Which of 9 crystals that contain selenium has a band gap of 2.9 eV, within 0.1 eV? We calculate the band gap for one candidate at a time, with HSE06@PBE in GPAW. The geometries are those relaxed with PBEsol, not with the method used for the values. The mean atomic mass needs no new calculation. The table shows it for each candidate.

```
candidate      structure  mean atomic mass (u)
MgZn3Se4              Cm                 67.04
Zr2HfSnSe8           I-4                 92.62
Sr2SeSO6              Pm                 38.23
Mg4Se3S            Pm-3m                 45.77
Cd3HgSeS3           P3m1                 89.12
Zn3Be3Te2Se3S       P31m                 62.28
Be2Cd4Te3Se3        P3m1                 90.61
Cd6Te5Se            P3m1                115.95
CaAl2Se4             I-4                 58.56
```

The choice follows a trend from earlier results for crystals that contain selenium: a higher mean atomic mass mostly comes with a smaller band gap.

We start with Be2Cd4Te3Se3. The result is 1.1 eV. Below the target. Next comes CaAl2Se4, with a lower mean atomic mass of 58.56 u. It gives 3.9 eV. We draw a straight line through the last two points. It predicts the target near a mean atomic mass of 70.01 u. The closest remaining candidate is MgZn3Se4 (67.04 u). Its result is 2.5 eV. A straight line through the last two results puts the target at a mean atomic mass of about 64.62 u. Zn3Be3Te2Se3S comes nearest among those left, with 62.28 u. It gives 2.9 eV. So this crystal is the one we want. The search ends.